Question: at which biaxial strain in its plane does In3Se2S (single layer) reach a band gap of 2.11 eV, to within 0.01 eV? The answer comes from HSE06@PBE calculations run in GPAW 26.7.0. For the structures, we relied on a prior relaxation with r2SCAN. Runs exist for 0, +0.5, +1 and +1.5 % and for no other settings.

At +0.5 %, the first result is 2.21 eV.

The target is lower than that, but one point isn't enough to know which way to go. A run at 0 % gives 2.30 eV.

The last two points, joined by a straight line, hit the target at about +1.06 %. At +1 %, the nearest setting on offer, the result is 2.11 eV.

That counts as a match for the target, and the search ends here after three runs.

Here are all the runs described above, in the order they were made.

| strain (%) | band gap (eV) |
|---|---|
| 0.5 | 2.21 |
| 0 | 2.30 |
| 1 | 2.11 |